Using PBEsol in VASP 6.6.1, we look for the biaxial strain in the (0001) plane that brings the volume per atom of PbSb2O6 (P-31m) to 14.1 Å³, within 0.1 Å³. We can run calculations at -4.5, -3, -1.5 and 0 % and at no other settings.

The search begins with a run at 0 %, giving 14.7 Å³.

The current value is too high. It is known that stretching a crystal usually gives it more volume, so −3 % is the sensible next step. The run at −3 % gives 14.3 Å³.

Drawing a straight line through the last two results puts the target at roughly −4.5 %. We therefore run at −4.5 %, the closest setting available, and get 14.1 Å³.

That is within the tolerance, and the search is complete.